Calculations with PBE in GPAW were made one candidate at a time to find which of 12 single layers had an electron affinity of 5.228 eV, with a tolerance of 0.050 eV. Before these calculations, the structures had been relaxed with a different method, PBEsol. Values of the band gap, known for each candidate from earlier work, are given in the table below.

```
candidate    band gap (eV)
ZrHfS4                1.09
ZrHfP2ICl             1.11
MgIn2Se4              0.83
ZrSn2Se6              0.35
As2S3                 1.97
ZrHf2TiS8             0.60
Sn4TeSe4S3            0.72
CrCl3                 1.90
Zr4Se7S               0.87
CrI3                  1.36
CrBr3                 1.67
BiSb3Te2Se4           0.87
```

For single layers, earlier work had found that the electron affinity tended to be smaller when the band gap was larger. This served as a guide in choosing candidates. The first crystal calculated was ZrSn2Se6. Its electron affinity came out at 5.497 eV. The result exceeded the target, and a candidate with a larger band gap was chosen, ZrHf2TiS8 at 0.60 eV. This gave 5.554 eV. For ZrHf2TiS8, the value moved away from the target rather than toward it. This showed that the band gap did not decide everything, and the search was continued. Since the result was too high, the search moved to Zr4Se7S, a crystal with a larger band gap of 0.87 eV. Its value was 5.495 eV. The value lay above the target. The next candidate therefore had a larger band gap: ZrHfS4, with 1.09 eV, which gave 5.251 eV. The crystal examined last was accordingly the one being looked for.